This search covers 11 crystals that contain copper and targets a basal-plane product of resistivity and mean free path of 14.078 ×10⁻¹⁶ Ω m² within 0.300 ×10⁻¹⁶ Ω m². The basal-plane product of resistivity and mean free path is calculated for each candidate in turn, with PBE in VASP.

Earlier calculations give the volume per atom of each candidate, listed below.

| candidate | volume per atom (Å³) |
|---|---|
| Co2Cu (I4/mmm) | 11.287 |
| CuPt (P4/nmm) | 13.832 |
| CaCuS2 (P4/mmm) | 20.238 |
| ScCu2 (I4/mmm) | 15.320 |
| NiCu3 (I4/mmm) | 11.647 |
| Al2CuRu3 (P-3m1) | 13.378 |
| Ni2CuMo (P-6m2) | 12.627 |
| CoCu (P-3m1) | 11.430 |
| CoCuSnBi (P3m1) | 19.322 |
| Co2Cu (CdI2 type) | 11.253 |
| TiAl2Cu (R3m) | 15.359 |

Earlier results for crystals that contain copper show that those with a larger volume per atom mostly have a larger basal-plane product of resistivity and mean free path, which guides our choice among them.

The first result, for CuPt, is 6.381 ×10⁻¹⁶ Ω m².

The value is too low, and CaCuS2, having a larger volume per atom of 20.238 Å³, is therefore examined. It gives 13.895 ×10⁻¹⁶ Ω m².

This crystal is the one we were looking for, and the search ends here after two runs.